Finding a target effective electron mass among crystals that contain sodium

The goal is an effective electron mass of 0.239 mₑ, within 0.020 mₑ. The candidates are 11 crystals that contain sodium. We calculate them one after the other with r2SCAN, using VASP 6.6.1. The table below shows the band gap for each candidate. These values come from earlier calculations.

```
candidate           structure  band gap (eV)
Na12Zn2SeS7              P3m1            2.6
KNaTa2O6                   R3            5.0
Na5Cl4F                I4/mmm            5.0
NaLaSi2O6              P4/mmm            4.0
NaLiTa2O6                Cmmm            2.8
Na2BeSnSe4              I-42m            0.8
Na2TaNbO6                  R3            3.3
Na6SbAsO8                 P23            3.3
NaZnF3       cubic perovskite            4.0
Na2Mg2SbP                P4mm            1.3
NaAsSe2                   R3m            0.8
```

This rule holds for crystals that contain sodium in earlier results: if the band gap is larger, the effective electron mass is mostly larger too. It guides the search.

The search begins with KNaTa2O6, which gives 3.123 mₑ.

The result is too high, so we go to a smaller band gap. The next candidate is Na2BeSnSe4 (band gap 0.8 eV). We get 0.232 mₑ.

This value is close enough to 0.239 mₑ. We have found our crystal.